## Controlling the strain normal to the plane of WMoN2 (Pmm2) with the biaxial strain in the (010) plane: a worked exercise

Exercise: find the biaxial strain in the (010) plane for which the strain normal to the plane of WMoN2 (Pmm2) equals -0.941 % to within 0.100 %. We use SevenNet-0, as implemented in SevenNet. The allowed settings are -2, -1, +1 and +2 %, and no others.

A first calculation at +2 % yields -1.273 %.

Physics helps here: a crystal that is stretched in a plane usually gets thinner across it. The current value is too low. So we move to +1 %. Its result is -0.619 %.

The results for +1 % and +2 % lie on either side of -0.941 %. These two settings are neighbours. Neither is within the tolerance. We therefore keep +1 %, whose result is -0.619 %. The target would be reached at about +1.5 % on a straight line between them.